Which of 12 crystals that contain gallium has a longitudinal speed of sound of 4.106 km/s, within 0.200 km/s? The longitudinal speed of sound is calculated with PBEsol in VASP, one candidate at a time. Earlier calculations provide the mean nearest-neighbour distance of each candidate, as listed below.

| candidate | structure | mean nearest-neighbour distance (Å) |
|---|---|---|
| YSc2GaN4 | Cmmm | 2.22 |
| YGaIn2O6 | P-6m2 | 2.08 |
| Al2GaAs2P | I-4m2 | 2.42 |
| Al2Ga4P3N3 | C222 | 2.05 |
| Al2GaInSb4 | P-42m | 2.68 |
| Ga2BSb3 | P3m1 | 2.46 |
| AlGa2N3 | Immm | 2.07 |
| AlGa2SbP2 | Cm | 2.40 |
| GaTe | rock salt | 2.90 |
| Li2GaInO4 | P2/m | 2.09 |
| AlGaRu2 | Heusler | 2.58 |
| Y2GaInN4 | P2/m | 2.29 |

In crystals that contain gallium, as earlier calculations show, a larger mean nearest-neighbour distance mostly coincides with a lower longitudinal speed of sound. The search takes this tendency as its guide.

The search starts with AlGa2SbP2, which gives 5.486 km/s.

With the value above the target, Al2GaInSb4 is chosen for its larger mean nearest-neighbour distance of 2.68 Å. Its result is 4.169 km/s.

With this value close to 4.106 km/s, the search has found its crystal after two runs.